**Search over share of Zn replaced by Mg for a target effective electron mass of Zn6TeSe3S2 (Pm)**

The question addressed was at what share of Zn replaced by Mg the effective electron mass of Zn6TeSe3S2 (Pm) would be 0.114 mₑ, with a tolerance of 0.002 mₑ. It was answered by a series of PBEsol calculations in VASP. The calculations were restricted to 0, 16.7, 50, 83.3 and 100 %, and no other settings were available.

The first run, at 50 %, gave 0.155 mₑ. This was higher than the target. A single result did not show in which direction to move, so the calculation was repeated at 0 %, which gave 0.110 mₑ. As the target was between the results obtained at 0 % and 50 %, the setting 16.7 % was tried next, giving 0.120 mₑ. The search ended without a setting inside the tolerance. Results at the adjacent settings 0 % and 16.7 % bracketed the target of 0.114 mₑ, with 0 % the closer at 0.110 mₑ. Interpolating linearly, the target would have been reached at roughly 7 %.